# On the biaxial strain in the (110) plane at which Fe6CoPt (P4/mmm) attains a set volume per atom

Sought: the biaxial strain in the (110) plane at which the volume per atom of Fe6CoPt (P4/mmm) reaches 11.895 Å³, within 0.030 Å³. This is answered by calculations with PBEsol in VASP. Runs are restricted to the settings -3, -1.5, 0, +1.5 and +3 %.

A first run at 0 % gives 11.770 Å³.

So far the result is too low. It is known that stretching a crystal usually gives it more volume. The next setting was therefore +3 %, which gave 12.066 Å³.

A straight line through the last two runs reaches the target at about +1.3 %. The nearest available setting, +1.5 %, gives 11.912 Å³.

This result lies within the tolerance, so no further runs are needed. Total: three runs.